Task: determine the biaxial strain in the (0001) plane for which the density of In2S3 (R-3c) equals 4.739 g/cm³ to within 0.006 g/cm³, using MACE-MPA-0 calculations in MACE 0.3.16. The runs are restricted to 0, +0.8, +1.6 and +2.4 %, and no other settings are available.

At 0 % the result is 4.782 g/cm³.

The current result is too high. Given that stretching a crystal usually lowers its density, +0.8 % is the sensible next choice, and it yields 4.742 g/cm³.

That lies within the tolerance, and the search is complete after two runs.